Matching a set refractive index within crystals of space group R-3m that contain chlorine

We look among 12 crystals of space group R-3m that contain chlorine for one whose refractive index is 2.197, to within 0.020. Each candidate is calculated separately with PBEsol in VASP.

The table lists the minimum direct gap of every candidate, taken from earlier calculations.

| candidate | minimum direct gap (eV) |
|---|---|
| Na2BrCl | 4.16 |
| RbICl2 | 2.44 |
| Ba2CuClO2 | 2.29 |
| Sr2NCl | 1.77 |
| Ca2NCl | 2.24 |
| Ba2AuClO2 | 2.25 |
| Na2HCl | 3.98 |
| K2BrCl | 4.50 |
| Cs2BrCl | 4.50 |
| Tl2BrCl | 1.94 |
| CsKCl2 | 4.91 |
| NaAgCl2 | 2.48 |

In earlier results for crystals of space group R-3m that contain chlorine, minimum direct gap and refractive index mostly move in opposite directions: a larger minimum direct gap, a lower refractive index. That tells us where to look. We start with Na2BrCl, which gives 1.662. The result is below the target, so we move to a smaller minimum direct gap. Sr2NCl has 1.77 eV and gives 2.198. That settles it. This crystal is the one looked for.